Our target is a minimum direct gap of 1.141 eV, with a tolerance of 0.100 eV, somewhere among 11 crystals of space group P6_3mc. We calculate the candidates one by one with HSE06 in VASP. All structures were first relaxed with r2SCAN and then used as they were.

The following table gives the known mean atomic mass of each candidate.

\begin{tabular}{lr}
\hline
candidate & mean atomic mass (u) \\
\hline
SrSnO3 & 50.87 \\
AlGaInP3 & 50.74 \\
KSnAs & 77.58 \\
CaAlSbO & 51.20 \\
Ga4SbN3 & 55.33 \\
CaAlPO & 28.51 \\
GeC & 42.32 \\
CaAlAsO & 39.50 \\
SiSn & 73.40 \\
CaAlBiO & 73.01 \\
SrSnS3 & 60.50 \\
\hline
\end{tabular}

In earlier results for crystals of space group P6_3mc, the minimum direct gap has mostly been smaller where the mean atomic mass is higher, so the mean atomic mass serves as a guide for picking candidates.

The search begins with KSnAs, whose minimum direct gap is 0.882 eV. Too low, so we choose a lower mean atomic mass. The next candidate is SiSn (73.40 u), which gives 0.950 eV. Fitting a straight line to the last two results places the target at a mean atomic mass of about 61.66 u. SrSnS3, at 60.50 u, is the closest of those left, and its result is 1.184 eV. Its result is within the tolerance, so the search stops here with this crystal as the answer.